Calculations with PBE in VASP 6.6.1 serve to find the strain along [001] under uniaxial stress that brings the transverse strain of Fe3CoB4 (Pm) to -0.64 %, to within 0.06 %. Calculations are available only at -2, -1, +1 and +2 %, so the answer must be chosen from these settings.

At -2 %, the starting point, the result is 0.66 %. Because a crystal that is stretched in one direction usually shrinks across it, a value that is too high calls for a move to +1 %. That setting gives -0.31 %. The last two points, joined by a straight line, meet the target at roughly +2.0 %. The closest available setting is +2 %, with a result of -0.61 %. With this result inside the tolerance, the search stops.